### Choosing among crystals of space group P-3m1 that contain oxygen to match a set Young's modulus

Which of 14 crystals of space group P-3m1 that contain oxygen has a Young's modulus of 221.2 GPa, to within 7.0 GPa? Calculations with SevenNet-0+D3(BJ) in SevenNet, one candidate at a time, answer this.

The formation energy of each candidate is already known from earlier calculations and is listed below.

```
candidate,formation energy (eV/atom)
AlInCu2O4,-1.55
GaInCu2O4,-1.23
YScAl2O6,-3.35
Ba3ZrPb2O9,-2.34
AlGa2InO6,-2.09
LaYAl2O6,-3.25
Ga2InBiO6,-1.68
ScGaCu2O4,-1.87
Mg4ZnCdO6,-2.31
Ba3ZrSn2O9,-2.71
K3NaS2O8,-2.02
BaMgAg2P2O8,-2.20
K3NaSe2O8,-1.51
K3NaTe2O8,-1.50
```

Earlier results for crystals of space group P-3m1 that contain oxygen show that those with a higher formation energy mostly have a lower Young's modulus, which guides the choice.

We start with LaYAl2O6, which gives 143.5 GPa. The value falls short of the target, which points to a lower formation energy. The next candidate is YScAl2O6, with −3.35 eV/atom, giving 225.1 GPa. This is the crystal we were looking for, so the search ends here.